# Finding a crystal with a chosen band gap among crystals of two elements

The task is to find a crystal with a band gap of 0.64 eV among 8 crystals of two elements. A result within 0.10 eV counts. We run PBEsol in FLEUR, one candidate at a time. A note on structures. These were relaxed with HSE06 before the calculations here. To guide the choice, we use the mean atomic mass. It is known for all candidates, as listed below.

```
candidate  structure  mean atomic mass (u)
SiC             P3m1                  20.0
PbS2           Fd-3m                  90.4
PtS           P4_2/m                 113.6
Sc2Se3          C2/m                  65.4
La2O3          P-3m1                  65.2
Ga2O3           R-3c                  37.5
MgSe       rock salt                  51.6
CaO        rock salt                  28.0
```

Among crystals of two elements, a higher mean atomic mass mostly goes with a smaller band gap. This guides our choice. We begin with CaO. Its calculated band gap is 3.55 eV. Since the value exceeds the target, the next candidate should have a higher mean atomic mass. This is PbS2, at 90.4 u, which yields 0.43 eV. To bring the value up, the next candidate has a lower mean atomic mass: Sc2Se3 (65.4 u). The result is 0.75 eV. So far, nothing fits. Our rule, applied to the results, narrows the mean atomic mass to the range from 65.4 u to 90.4 u. We have no untried crystal in that range. The best we found was Sc2Se3, at 0.75 eV.